Transverse strain of CaMgSi2O6 (C2/c) as a function of strain along [010] under uniaxial stress

Aim: find the strain along [010] under uniaxial stress at which CaMgSi2O6 (C2/c) has a transverse strain of -0.143 %, within 0.030 %. Method: rigid-ion Morse, run in LAMMPS. The choice is restricted to -1.5, -0.75, +0.75 and +1.5 %.

First run at +1.5 %: the result is -0.297 %. So far the result is too low. It is known that a crystal that is stretched in one direction usually shrinks across it. The search therefore moves to -0.75 %, which gives 0.158 %. A straight line through the two latest points meets the target at roughly +0.74 %. Next is +0.75 %, the nearest available, giving -0.151 %. That is within the tolerance, so the search ends here.